Among 11 crystals that contain ruthenium, which one reaches a formation energy of −1.9936 eV/atom, within 0.0800 eV/atom? Calculations with PBE in SIESTA go through them one at a time.

Here is the mean nearest-neighbour distance for each candidate, taken from earlier calculations.

```
candidate          structure  mean nearest-neighbour distance (Å)
AlAgPtRu2               I4mm                               2.6491
PdRu3Ge4                  Pm                               2.5147
Ru4Ge3C                   R3                               2.1976
SrRuO3      cubic perovskite                               2.1473
BaSr2Ru3O9            P4/mmm                               2.1518
ZrNiRuSi2              I-4m2                               2.4619
CoRu               CsCl type                               2.5374
TiAlRu2              Heusler                               2.6408
Al2CoRu                 P4mm                               2.5346
Ni2RuGe              Heusler                               2.5393
Sr3Ru2O7              I4/mmm                               2.1410
```

The choice is guided by a trend seen earlier for crystals that contain ruthenium: those with a larger mean nearest-neighbour distance tend to have a higher formation energy. The first candidate is Ni2RuGe, with a formation energy of 0.1127 eV/atom. The result is above the target. Moving to a smaller mean nearest-neighbour distance, we try Sr3Ru2O7 (2.1410 Å), which gives −2.0993 eV/atom. A linear estimate from the last two results points to a mean nearest-neighbour distance of about 2.1600 Å. The closest remaining candidate is BaSr2Ru3O9 (2.1518 Å), which gives −1.9547 eV/atom. That matches −1.9936 eV/atom closely enough, so this crystal is the one.